**Using strain along [1-100] under uniaxial stress to adjust the minimum direct gap of AlB5N6 (P-62m)**

The goal is a minimum direct gap of 5.24 eV for AlB5N6 (P-62m), with a tolerance of 0.01 eV. We vary the strain along [1-100] under uniaxial stress and calculate each case with HSE06@PBE in GPAW. Before these calculations, each structure had been relaxed with r2SCAN+D3(BJ). Only a fixed set of settings can be run: -1.5, 0, +1.5 and +3 %.

At 0 %, the starting point, the value comes out as 5.26 eV. Too high. Since one run gives no direction, the next run is at −1.5 %, and it yields 5.28 eV. A straight line through the last two runs reaches the target at about +1.5 %. The nearest available setting is +1.5 %, which gives 5.20 eV. No available setting meets the target. Between the neighbours 0 % and +1.5 % the result crosses 5.24 eV, but both miss it by more than the tolerance. The nearer one is 0 %, which gives 5.26 eV. Drawing a straight line between them, we would expect the target at about +0.5 %.